## Finding the biaxial strain in the (001) plane at which BaClF (P4/nmm) reaches a set minimum direct gap

At which biaxial strain in the (001) plane does the minimum direct gap of BaClF (P4/nmm) come to 6.81 eV? The tolerance is 0.01 eV. Runs are done with HSE06@PBE in GPAW. The input structures had been relaxed with PBEsol first. The available settings are 0, +0.75, +1.5 and +2.25 %. No others can be run.

The search starts at +0.75 %, which gives 6.85 eV. The value lies above the target. A second run at +2.25 % should show the direction. It gives 6.93 eV. The last two points on a straight line give about 0.00 % for the target. The run goes to 0 %, the nearest option, and gives 6.81 eV. This is within the tolerance. The search ends here.